Which of 9 crystals with the spinel structure comes to a minimum direct gap of 3.1 eV, within 0.1 eV, is found by calculating the candidates one after another with PBE in FLEUR MaX-R8.1. Before these calculations, each structure was relaxed with another method, PBEsol. Each candidate comes with a known mean atomic mass, as listed here.

| candidate | mean atomic mass (u) |
|---|---|
| MgIn2O4 | 45.4 |
| ZnGa2O4 | 38.4 |
| ZnAl2Se4 | 62.2 |
| Sc2ZnO4 | 31.3 |
| ZnIn2O4 | 51.3 |
| In2CdO4 | 58.0 |
| Ga2CdO4 | 45.1 |
| MgRh2O4 | 42.0 |
| MgIr2O4 | 67.5 |

Previous results for crystals with the spinel structure point to a pattern. Those with a higher mean atomic mass tend to have a smaller minimum direct gap, and this pattern steers the search.

We start with MgIr2O4. Its minimum direct gap is 1.2 eV.

Since the value falls short, the search moves to MgRh2O4, whose mean atomic mass of 42.0 u is lower. It gives 1.2 eV.

This is too low, so the next candidate should have a lower mean atomic mass: Sc2ZnO4, with 31.3 u. It gives 3.1 eV.

The search stops at Sc2ZnO4, whose result of 3.1 eV meets the target, after three runs.